Among 10 crystals of space group R3m that contain oxygen, one with a refractive index of 1.58, within 0.03, is sought. Candidates are calculated one at a time with r2SCAN in the unnamed code. Earlier calculations supply the following values of band gap:

| candidate | band gap (eV) |
|---|---|
| Rb2IBrO6 | 3.812 |
| NaNbO3 | 2.850 |
| KClO3 | 5.529 |
| YAuSO | 1.819 |
| Mg3ZnSiSnO8 | 3.016 |
| HfPbO3 | 3.536 |
| KNbO3 | 2.752 |
| ScAlSb2O6 | 3.716 |
| K2BrClO6 | 4.842 |
| RbBrO3 | 4.393 |

Earlier results for crystals of space group R3m that contain oxygen show that those with a larger band gap mostly have lower values of refractive index. This guides the choice.

Calculated first, RbBrO3 gives 1.65.

This is more than the target, which points toward a larger band gap. K2BrClO6, with 4.842 eV, gives 1.59.

That meets the target of 1.58, and the search stops after two runs.